A screen of crystals of space group R3 by bulk modulus

Which of 11 crystals of space group R3 has a bulk modulus of 183.88 GPa, within 4.00 GPa? This is answered by calculating the bulk modulus of one candidate at a time, with SevenNet-0 in SevenNet. Listed below is the formation energy for each candidate, known from calculations carried out earlier.

| candidate | formation energy (eV/atom) |
|---|---|
| GaHgSn2O6 | −1.3213 |
| Sc3AlO6 | −3.4084 |
| AlGaO3 | −2.3910 |
| Li4TaNb2BiO12 | −2.2351 |
| YScAl2O6 | −3.2818 |
| Pd4SeS7 | −0.2089 |
| ScAl3O6 | −3.1408 |
| Mg2HfSnO6 | −2.6635 |
| Ba3Mg2CdB3O9F3 | −2.8188 |
| MgHf2ZnO6 | −2.9258 |
| LiInSn2O6 | −1.7241 |

Among crystals of space group R3, earlier results suggest that the bulk modulus mostly falls as the formation energy rises. The search uses this to choose the next candidate. The first candidate is GaHgSn2O6, and its bulk modulus comes out as 116.60 GPa. That is below the target. The next candidate therefore has a lower formation energy: Ba3Mg2CdB3O9F3, at −2.8188 eV/atom, which gives 75.10 GPa. Against the rule of thumb, the result moved away from the target with Ba3Mg2CdB3O9F3. The formation energy does not account for everything, so the search goes on. To bring the result up, the search picks a crystal with a lower formation energy: Sc3AlO6 (−3.4084 eV/atom). It gives 181.30 GPa. This is the crystal that was looked for, found after three runs.